We want to know at which biaxial strain in the (001) plane the density of KF (rock salt) comes to 2.68 g/cm³, allowing 0.01 g/cm³ either way. PBEsol+D3 calculations in GPAW 26.7.0 will tell us. The settings you can choose from are -1, 0, +1 and +2 %, and nothing in between can be run.

Our first run is at 0 %. The result is 2.64 g/cm³. The current value is too low. We know that stretching a crystal usually lowers its density. That points to −1 % as the next setting, and it gives 2.68 g/cm³. The result is within the tolerance, and the search is finished after two runs.